## Locating the biaxial strain in the (110) plane at which AlW2 (P4_2/mnm) reached the desired volume per atom

The search concerned AlW2 (P4_2/mnm): at which biaxial strain in the (110) plane would its volume per atom be 15.57 Å³, within 0.02 Å³? It was carried out with PBE in the unnamed plane-wave code. Calculations could be performed at -0.5, 0, +0.5 and +1 %, and at these settings alone.

The search began at 0 %, where the value came out at 15.41 Å³. Because stretching a crystal usually gives it more volume, and the value up to this point was too low, +1 % was taken as the next setting. It yielded 15.61 Å³. Since the results at 0 % and +1 % lay on either side of the target, +0.5 % was chosen next, between them. The value there was 15.51 Å³. The search ended without success. Between the neighbouring settings +0.5 % and +1 % the result crossed the target of 15.57 Å³, but both values lay outside the tolerance. The nearer of the two was +1 %, at 15.61 Å³, and a straight line between them gave about +0.80 % for the target.